At which share of Se replaced by S does the band gap of SrSe (rock salt) reach 2.261 eV within 0.010 eV? Determined by calculations with PBE in FLEUR MaX-R8.1. Before these calculations, all structures were relaxed with r2SCAN. Calculations can be run at 0, 25, 50, 75 and 100 % and at no other settings.

At 100 %: 2.508 eV. 50 % is tried next, as the first run, made at the outermost setting, came out too high and left settings on one side only. Result: 2.349 eV. The last two runs, joined by a straight line, put the target near 22 %. At 25 %, the closest setting available: 2.292 eV. A straight line through the last two results points to about 11 %. The nearest setting, 0 %, gives 2.233 eV. Between 0 % and 25 % the result passes 2.261 eV, but neither setting is close enough. Best available: 0 %, 2.233 eV. Estimated crossing by linear interpolation: about 12 %.